## Biaxial strain in the (001) plane needed for a given volume per atom in ZrWO5 (Pm)

The aim is to find the biaxial strain in the (001) plane at which ZrWO5 (Pm) has a volume per atom of 13.386 Å³, within 0.030 Å³. Method: rev-vdW-DF2 in CP2K. Calculations can be done at -1, 0, +1 and +2 % and at no other setting.

First run: +2 %, result 14.015 Å³. +1 % comes next, because stretching a crystal usually gives it more volume and the value so far is too high. It gives 13.782 Å³. A straight line through the two latest runs points to about -0.7 %. The run at -1 %, closest to it, gives 13.379 Å³. Close enough to the target. Search finished after three runs.

For reference, the runs above are listed here in the order they were done.

```
strain (%),volume per atom (Å³)
2,14.015
1,13.782
-1,13.379
```